**Search among crystals with the rock-salt structure for a target shear modulus**

We search 13 crystals with the rock-salt structure for a shear modulus of 42.45 GPa, within 4.00 GPa. Each candidate is calculated in turn with r2SCAN in GPAW.

The mean nearest-neighbour distance of each candidate is known from earlier calculations:

| candidate | mean nearest-neighbour distance (Å) |
|---|---|
| AgBr | 2.8958 |
| SnSe | 3.0065 |
| AlP | 2.5265 |
| CsF | 3.0147 |
| MnS | 2.6128 |
| PtSe | 2.6265 |
| MgO | 2.1054 |
| ScS | 2.6054 |
| NaBr | 2.9769 |
| InAs | 2.8411 |
| InN | 2.3270 |
| PbSe | 3.0851 |
| InP | 2.7474 |

For crystals with the rock-salt structure, a larger mean nearest-neighbour distance mostly goes with a lower shear modulus. The choice of candidate follows this.

First candidate: PtSe. Result: 37.63 GPa.

The result falls short of the target. We move to ScS, with a smaller mean nearest-neighbour distance of 2.6054 Å, and get 58.96 GPa.

Too high. Next is MnS, whose mean nearest-neighbour distance is larger at 2.6128 Å. The result is 43.50 GPa.

This crystal matches the target. No further candidates are needed.